**Tuning the volume per atom of BN (zinc blende) by pressure**

At which pressure does the volume per atom of BN (zinc blende) reach 5.93 Å³, within 0.01 Å³? This was determined by revPBE calculations in Quantum ESPRESSO. Calculations are available only at 0, 1.5, 3 and 6 GPa.

The first run, at 1.5 GPa, gives 5.96 Å³. So far the value is too high. It is known that pressure lowers the volume per atom. The search therefore continues with 6 GPa, and the result is 5.89 Å³.

According to a straight line through the last two values, the target should be met at roughly 3.4 GPa. The run at 3 GPa, the nearest setting available, gives 5.93 Å³. The tolerance is satisfied with this run, which concludes the search after three runs.